Among 15 crystals with the half-Heusler structure, one with a formation energy of -1.03 eV/atom, within 0.04 eV/atom, is sought. Calculations with MACE-MPA-0 in MACE are run one candidate at a time. We start from known values of the volume per atom. Earlier calculations give them for all candidates, as listed below.

| candidate | volume per atom (Å³) |
|---|---|
| KLiO | 17.128 |
| MnCoSi | 13.504 |
| SrICl | 36.743 |
| AlGaAu | 19.035 |
| RuWSi | 16.710 |
| KNaO | 19.133 |
| KNaSe | 32.779 |
| ScNiBi | 20.466 |
| ScAuGe | 20.553 |
| CoNiSi | 13.069 |
| TiNiSi | 14.442 |
| ScPdSn | 22.334 |
| NbCoPb | 18.841 |
| LiZnN | 9.842 |
| KCuO | 17.316 |

We choose candidates using a trend in earlier results for crystals with the half-Heusler structure. In these, the formation energy is mostly lower when the volume per atom is larger.

1. The first candidate is ScPdSn. Its formation energy comes out at -0.84 eV/atom.
2. Since the value is too high, we move to a larger volume per atom. The candidate is KNaSe (32.779 Å³), which gives -1.05 eV/atom.

This crystal meets the target. The search took two runs.